At which share of Hg replaced by Be does the entropy at 298 K of HgTe (zinc blende) reach 25.8 J/(K·mol of atoms), within 1.0 J/(K·mol of atoms)? This section answers the question with PBEsol calculations in VASP. You may choose only among 0, 25, 75 and 100 %, since no other settings can be run.

At 75 %, the first run gives a value of 33.0 J/(K·mol of atoms). We are above the target, but one run cannot tell us the direction. A second run at 0 % gives 53.1 J/(K·mol of atoms).

The last step went the wrong way. So the next run is on the other side, at 100 %, and gives 26.4 J/(K·mol of atoms). That is close enough to 25.8 J/(K·mol of atoms), and no further runs are needed.